Which pressure brings the effective hole mass of TiSiC2 (P3m1) to 0.688 mₑ? We accept results within 0.001 mₑ. Each run is done with GPAW at the GLLB-SC level. Structure relaxation was done separately, with PBE. Only the settings 0, 3, 6, 9 and 12 GPa are available for runs.

We start at 0 GPa. The result is 0.682 mₑ. Run one sat at the edge of the available settings. The value it gave was too low. So the search can only move one way from here. Next up is 6 GPa, which gives 0.691 mₑ.

A linear estimate from the last two points puts the target near 4.0 GPa. We run 3 GPa, the closest setting. It gives 0.688 mₑ. That is within the tolerance of the target. The search ends here.